**Search among crystals of three elements for a given minimum direct gap**

Sought: which of 12 crystals of three elements has a minimum direct gap of 3.91 eV, within 0.10 eV. The minimum direct gap is calculated with PBEsol+U in SIESTA 5.4.2, one candidate at a time. The geometries used here come from an earlier relaxation with r2SCAN.

The candidates, with their known mean atomic mass:

```json
[
  {"candidate": "La4NiO8", "structure": "Cmmm", "mean atomic mass (u)": 57},
  {"candidate": "HfSiO4", "structure": "P2_1/c", "mean atomic mass (u)": 45},
  {"candidate": "SrTiO3", "structure": "P6_3/mmc", "mean atomic mass (u)": 37},
  {"candidate": "SrTiO3", "structure": "R3c", "mean atomic mass (u)": 37},
  {"candidate": "La4PtO8", "structure": "Cmmm", "mean atomic mass (u)": 68},
  {"candidate": "HfTiS4", "structure": "P2_1/m", "mean atomic mass (u)": 59},
  {"candidate": "ZrSiO4", "structure": "P2_1/c", "mean atomic mass (u)": 31},
  {"candidate": "TiGeO4", "structure": "F-43m", "mean atomic mass (u)": 31},
  {"candidate": "TiSiO4", "structure": "P2", "mean atomic mass (u)": 23},
  {"candidate": "La4PdO8", "structure": "Cmmm", "mean atomic mass (u)": 61},
  {"candidate": "TiSiO4", "structure": "P-3m1", "mean atomic mass (u)": 23},
  {"candidate": "SrTiO3", "structure": "cubic perovskite", "mean atomic mass (u)": 37}
]
```

Among crystals of three elements, a higher mean atomic mass has mostly gone with a smaller minimum direct gap in earlier results. The choice is guided by this.

1. A first calculation, for ZrSiO4, gives 2.63 eV.
2. The value lies below the target. A lower mean atomic mass is therefore sought, and TiSiO4 (P2), at 23 u, gives 3.90 eV.

This crystal meets the target. The search was completed in two runs.